Searching crystals that contain oxygen for a target band gap

Which of 12 crystals that contain oxygen has a band gap of 0.595 eV, within 0.100 eV? We calculate the band gap for one candidate at a time with PBE+D3 in CP2K. Before the calculations, each structure was relaxed using PBEsol. Below, the candidates are listed with their known mean atomic mass.

| candidate | structure | mean atomic mass (u) |
|---|---|---|
| Bi4PIO4 | C2/m | 105.78 |
| Mg2ZnO3 | C2/m | 27.00 |
| SrCa3O4 | C2/m | 33.98 |
| BaGe3SnO9 | P-6c2 | 44.14 |
| KLaCd2O4 | P4/mmm | 58.35 |
| LaBiSe2O | P4/nmm | 104.37 |
| Te3SeO12 | P4/m | 40.86 |
| MgZn4O5 | R3m | 36.58 |
| MgZnCd3O5 | Cm | 50.69 |
| Ca4As2O | I4/mmm | 46.59 |
| CsKPbO3 | P2_1/m | 71.20 |
| AlInO3 | R3c | 37.96 |

Among crystals that contain oxygen, a higher mean atomic mass has mostly gone with a smaller band gap in earlier results. The search uses this to choose candidates.

First we calculate SrCa3O4: the band gap is 3.493 eV. Since the value is above the target, the next choice is LaBiSe2O, whose mean atomic mass is higher at 104.37 u. The result is 0.622 eV. This crystal meets the target of 0.595 eV, and the search stops here.